The aim was to find the thickness of a film with (110) faces that brings the ionisation energy of InAs (zinc blende) to 5.33 eV, within 0.01 eV. The calculations used LDA in VASP 6.6.1. Structural relaxation was carried out earlier with a separate method, PBE. No setting other than 4.4, 8.8, 13.1 and 17.5 Å is accessible to the calculations.

At 8.8 Å, the first calculation gave 5.12 eV. The value was too low, but one run cannot show the direction. We therefore ran a second calculation at 4.4 Å and obtained 5.33 eV. This meets the tolerance. In total, the search required two runs.